### Screening crystals that contain arsenic for a wanted band gap

Using HSE06@PBE in GPAW 26.7.0, we calculate the band gap of 14 crystals that contain arsenic one by one until one comes within 0.05 eV of 2.07 eV. The crystal structures had been relaxed with PBE before these calculations.

The mean atomic mass is already known for every candidate, as listed below.

```
candidate   structure  mean atomic mass (u)
Ga2BAs3          Imm2                  62.5
K2PbAs2          Ibam                  87.0
Ga3As2P          Imm2                  65.0
Ag3AsSe3          R3c                  90.8
Al3As2P          Imm2                  43.6
K2NaGaAs2        Ibam                  53.5
Al2SbAs         P-4m2                  62.7
Ga6As5P          P3m1                  68.7
Al3AsP2         I-4m2                  36.3
AlGa3AsP3         R3m                  50.5
RbCa4AsO3       P-6m2                  41.0
AgHgAsS3           Cc                  79.9
Al3InAs2P2       Pmm2                  50.9
Bi4AsBrO4        C2/m                 105.5
```

For crystals that contain arsenic, earlier results suggest that the mean atomic mass and the band gap tend to move in opposite directions: a higher mean atomic mass mostly means a smaller band gap. That guides which candidate to try.

First up is Ga2BAs3, with a band gap of 1.14 eV.

Too low, so the next candidate should have a lower mean atomic mass. We take Al3AsP2 (36.3 u) and get 2.21 eV.

From the last two results, a straight line suggests a mean atomic mass of about 39.7 u. Among the remaining crystals, RbCa4AsO3 with 41.0 u is closest. It gives 2.04 eV.

So this crystal matches within the tolerance, and the search stops here.